### Screening crystals of the NiAs type for a target lattice parameter c

Which of 14 crystals of the NiAs type has a lattice parameter c of 7.8269 Å, to within 0.0900 Å? I answer it with rev-vdW-DF2 in CP2K, one candidate after another.

I start from the known mean atomic mass of the candidates, listed here.

| candidate | mean atomic mass (u) |
|---|---|
| IrPb | 199.71 |
| AuSn | 157.84 |
| ZnS | 48.72 |
| PdPb | 156.81 |
| PtPb | 201.14 |
| PtBi | 202.03 |
| ZnSe | 72.18 |
| WN | 98.92 |
| PbS | 119.63 |
| AlRh | 64.95 |
| GaSe | 74.35 |
| PtSn | 156.90 |
| HfC | 95.25 |
| AlRu | 64.03 |

The choice follows a trend from earlier results for crystals of the NiAs type: a higher mean atomic mass mostly comes with a smaller lattice parameter c.

First comes HfC. Its lattice parameter c is 5.7136 Å. Since the result lies below the target, I pick AlRu, whose mean atomic mass is lower at 64.03 u. It gives 7.9274 Å. From the last two results, a straight line gives about 65.45 u for the mean atomic mass. I take AlRh (64.95 u), the nearest candidate left, and get 7.8477 Å. That is within the tolerance, so this is the crystal the search was for.